A wanted formation energy among crystals of space group C222

A formation energy of -3.19 eV/atom is wanted, within 0.10 eV/atom. The candidates are 11 crystals of space group C222. Each is calculated in turn, with r2SCAN in VASP 6.6.1.

For each candidate, mean nearest-neighbour distance has already been calculated. The results are given in the table.

| candidate | mean nearest-neighbour distance (Å) |
|---|---|
| Al8Cu3Ir | 2.521 |
| ZnBe2Br6 | 2.216 |
| GaAlSb2 | 2.813 |
| Sr2Au3PdGe4 | 2.740 |
| HfVMo2O8 | 1.977 |
| ZnBe2Cl6 | 2.053 |
| Al8CuAg3 | 2.609 |
| W2MoSi6 | 2.559 |
| Ti3VO8 | 1.926 |
| Ta2NbGe6 | 2.661 |
| ZnBe2F6 | 1.584 |

For crystals of space group C222, earlier results indicate that mean nearest-neighbour distance and formation energy mostly rise together. The candidates are chosen with this in mind.

A first calculation is made for Al8Cu3Ir. It gives -0.30 eV/atom.

The value is too high. The next candidate, Ti3VO8, has a smaller mean nearest-neighbour distance (1.926 Å). For it, -3.17 eV/atom is obtained.

This crystal meets the requirement. The search is finished after two runs.